Finding the biaxial strain in the (0001) plane that gives GaIn3AsP3 (R3m) a chosen strain normal to the plane

For GaIn3AsP3 (R3m), the strain normal to the plane should reach -1.2 %, within 0.1 %. The biaxial strain in the (0001) plane needed is found with PBEsol in VASP. The choice is limited to -2, -1, +1 and +2 %, since runs are possible only there.

At +1 %, the first run gives -0.6 %. So far the result is too high, and a crystal that is stretched in a plane usually gets thinner across it. The search therefore continues with +2 %, giving -1.1 %. That is close enough to -1.2 %. The search needed two runs in all.